Among 9 crystals of space group P4mm that contain ruthenium, a crystal with a net spin moment per atom of 0.96 μB, within 0.04 μB, was sought. Candidates were calculated one after another with PBE in Quantum ESPRESSO.

The density of states near the Fermi level of each candidate was already known from earlier calculations and is listed below.

| candidate | DOS within 0.2 eV of the Fermi level (states/eV per atom) |
|---|---|
| MnCoPtRu | 1.097 |
| Al3CoPtRu | 0.339 |
| Al2AgPtRu2 | 0.478 |
| Al2CuPtRu2 | 0.587 |
| BaSrTiRuO6 | 0.385 |
| MnNi3Pt3Ru | 1.202 |
| Al2CoPtRu2 | 0.740 |
| TiTaCoRu | 0.723 |
| AlCoRuSn | 0.384 |

Among crystals of space group P4mm that contain ruthenium, earlier results had shown that a higher density of states near the Fermi level was mostly accompanied by a larger net spin moment per atom. I used this to choose the next candidate.

The calculation for Al2CoPtRu2, the first candidate, gave 0.41 μB. To bring the value up, the search moved to a higher density of states near the Fermi level: MnNi3Pt3Ru, with 1.202 states/eV per atom, gave 0.96 μB. The search therefore ended with this crystal, which came within the tolerance of the target.